**A search over biaxial strain in the (001) plane for a given volume per atom in NbCrCN (P4/mmm)**

We want to find the biaxial strain in the (001) plane at which NbCrCN (P4/mmm) has a volume per atom of 10.16 Å³, within 0.02 Å³. The runs are done with PBEsol, using VASP 6.6.1. It is worth stating the constraint explicitly: the only settings available for runs are 0, +0.8, +1.6 and +2.4 %.

The first calculation is done at 0 %. It gives 9.91 Å³. The value so far is too low. Since stretching a crystal usually gives it more volume, the next setting should lie on the side this indicates, and so we take +0.8 %, which gives 10.04 Å³. A linear estimate from the last two runs puts the target at roughly +1.54 %. The nearest setting is +1.6 %, which gives 10.17 Å³. This is within the tolerance, and the search is complete after three runs.